Picking out one of the crystals of space group P4/mmm that contain oxygen by its bulk modulus

Target: a bulk modulus of 189 GPa, within 3 GPa, among 9 crystals of space group P4/mmm that contain oxygen. Each candidate is calculated separately with PET-OMat-S in UPET 0.3.1. From earlier calculations, the mean nearest-neighbour distance of each candidate is already known:

```json
[
  {"candidate": "W2TeO9", "mean nearest-neighbour distance (Å)": 1.92},
  {"candidate": "YCd4PO4", "mean nearest-neighbour distance (Å)": 2.35},
  {"candidate": "Ba2VSbO6", "mean nearest-neighbour distance (Å)": 2.19},
  {"candidate": "Sr2MnOsO6", "mean nearest-neighbour distance (Å)": 2.12},
  {"candidate": "SnPbSeO2", "mean nearest-neighbour distance (Å)": 2.39},
  {"candidate": "Ba2VAsO6", "mean nearest-neighbour distance (Å)": 2.15},
  {"candidate": "Ba2TaAlO6", "mean nearest-neighbour distance (Å)": 2.15},
  {"candidate": "SrZnO2", "mean nearest-neighbour distance (Å)": 2.20},
  {"candidate": "Ba2VPO6", "mean nearest-neighbour distance (Å)": 2.04}
]
```

The choice leans on earlier results for crystals of space group P4/mmm that contain oxygen, where a larger mean nearest-neighbour distance has mostly meant a lower bulk modulus. First candidate: SnPbSeO2. Its bulk modulus comes out at 85 GPa. That's too low, so next is a crystal with a smaller mean nearest-neighbour distance: W2TeO9, at 1.92 Å. It gives 189 GPa. That matches the target of 189 GPa, and the search is done after two runs.